# Candidates with a given longitudinal speed of sound from crystals that contain molybdenum

Using PET-MAD-S 1.6 in UPET, the longitudinal speed of sound is calculated candidate by candidate until one of the 11 crystals that contain molybdenum comes within 0.100 km/s of 7.514 km/s.

Known values of mean atomic mass for all candidates are listed here.

```
candidate          structure  mean atomic mass (u)
AgMo                    Cmmm                 101.9
Zr3Mo3C2N4             P-3m1                  53.5
V4MoSi3               I4/mcm                  48.0
NbW2Mo                    Pm                 139.1
TiNb2MoS8                 Pm                  48.8
PtIrMo6                P-4m2                 120.4
WMoSiB                  P3m1                  79.7
MoPbO3      cubic perovskite                  70.2
NbMo2N3                P-6m2                  54.5
NbMoCN                  Pmm2                  53.7
V3W2MoSi3               I4mm                  77.9
```

Guided by earlier results for crystals that contain molybdenum, the search assumes that a higher mean atomic mass mostly means a lower longitudinal speed of sound.

A first calculation for V3W2MoSi3 yields a longitudinal speed of sound of 5.975 km/s. With the result too low, V4MoSi3 follows, having a lower mean atomic mass of 48.0 u. It gives 7.572 km/s. This is the crystal that was looked for, so the search ends here.